For SrFePbBiO6 (F-43m), we search for the pressure that gives a density of 8.62 g/cm³ within 0.03 g/cm³. The runs use PBEsol in VASP 6.6.1. Calculations are available only at 0, 3, 6 and 9 GPa.

At 6 GPa, the result is 8.46 g/cm³. The value so far is too low. Since pressure raises the density, the next run uses 9 GPa. It gives 8.62 g/cm³. The tolerance is met, and the search ends here.